The aim of this search is to find the biaxial strain in the (10-10) plane at which the strain normal to the plane of ZnAu5Pt6 (P-6m2) reaches 0.777 %, within 0.200 %. The question is answered with PET-MAD-S 1.6 calculations in UPET. It should be kept in mind that the runs are restricted to the settings -1.6, -0.8, +0.8 and +1.6 %.

As a starting point, a run at +0.8 % yields -0.777 %. A crystal that is stretched in a plane usually gets thinner across it, as is known from physics. With the current value too low, this fixes the side on which the next setting lies, and -1.6 % was therefore run. Its result was 1.740 %.

A linear estimate from the last two points puts the target at roughly -0.68 %. The next run is therefore made at -0.8 %, the nearest available setting, and gives 0.852 %. This result lies close enough to the target, so no further runs are needed.